In this exercise, we look for the share of Hf replaced by Ti at which HfSe2 (CdI2 type) has a lattice parameter c of 6.0941 Å, to within 0.0090 Å. The calculations use r2SCAN+D3(BJ) in GPAW. In this exercise, calculations are limited to 0, 25, 50, 75 and 100 %.

Starting at 75 %, we obtain 6.0553 Å. The result is too low, but a single run cannot tell us which way to move. A second run at 50 % gives 6.0940 Å. That is close enough to the target of 6.0941 Å, and we stop after two runs.